We have 16 crystals of space group P3m1 that contain nitrogen and want one whose density is 4.22 g/cm³, give or take 0.10 g/cm³. The density is calculated with VASP at the r2SCAN+D3(BJ) level, one crystal at a time.

The table below lists the mean atomic mass of each candidate, which is already known.

```
candidate  mean atomic mass (u)
AlIn2B3N6                 31.09
InH2N                     32.71
AlB2PN2                   17.93
AlB3P2N2                  18.67
GaH2N                     21.44
AlB3As2N6                 24.44
Sc3B5N8                   18.81
AlGa2AsN2                 44.89
ZnSnN2                    53.03
MgGeN2                    31.24
AlH2N                     10.75
InB2PN2                   32.57
Ga2SbAsN2                 60.69
MgSnN2                    42.76
InB5P3N3                  25.32
GaB5P3N3                  21.56
```

Earlier results for crystals of space group P3m1 that contain nitrogen show that those with a higher mean atomic mass mostly have a higher density. We use this to guide our choice.

1. We start with AlB3As2N6, whose density comes out as 3.80 g/cm³.
2. The result is below the target, so the next candidate should have a higher mean atomic mass. We choose AlIn2B3N6, with 31.09 u, and get 4.77 g/cm³.
3. If we draw a straight line through the last two results, the target falls at a mean atomic mass of roughly 27.32 u. The closest remaining candidate is InB5P3N3 (25.32 u), which gives 4.17 g/cm³.

That falls within the tolerance, so the search among the crystals is complete.